The target is an in-plane stress of 2.021 GPa for Mg3Zn2CdO6 (Cm), with a tolerance of 0.300 GPa. Runs with SevenNet-0 in SevenNet are made at different values of the biaxial strain in the (001) plane until it is met. Calculations are available only at -2, -1, +1 and +2 %.

The initial run is made at -1 % and gives -1.554 GPa. Because more stretching needs more tensile stress, the search can respond to a value that is too low in a definite way. It continues with +1 %. That run gives 1.447 GPa.

The value moved toward the target but did not reach it. A run further along, at +2 %, gives 2.853 GPa. A linear interpolation between the results for +1 % and +2 % reaches the target of 2.021 GPa at about +1.4 %. That point lies between two available settings. Neither of them meets the tolerance. The closest result is 1.447 GPa, for +1 %.